### Search over biaxial strain in the (0001) plane for a target in-plane stress of W4TeSe7 (P3m1)

For W4TeSe7 (P3m1), I searched for the biaxial strain in the (0001) plane that brings the in-plane stress to -7.416 GPa ± 0.700 GPa. All runs used PBE+D3(BJ) in VASP. I can only run calculations at the following settings: -3, -1.5, +1.5 and +3 %.

Starting point: -1.5 %, result -3.579 GPa.

So far the result is too high. It is known that more stretching needs more tensile stress. On that basis I continued with -3 %, which gave -7.624 GPa. At -3 % I obtained -7.624 GPa, which meets the target. In total I needed two runs.